The task is to determine the biaxial strain in the (0001) plane that brings the mean nearest-neighbour distance of NiPtTe2 (R3m) to 2.5510 Å, allowing a deviation of 0.0020 Å. Each run is a PET-OMAD-S calculation in UPET. Consider only -1.6, -0.8, 0, +0.8 and +1.6 %, since runs at any other setting are not possible here.

We begin at 0 % and obtain 2.5431 Å.

With the value too low, the next setting is chosen on the side indicated by the fact that stretching a crystal usually moves its atoms apart. This is +0.8 %, and the result is 2.5523 Å. Since this agrees with the target 2.5510 Å within the tolerance, the search stops here.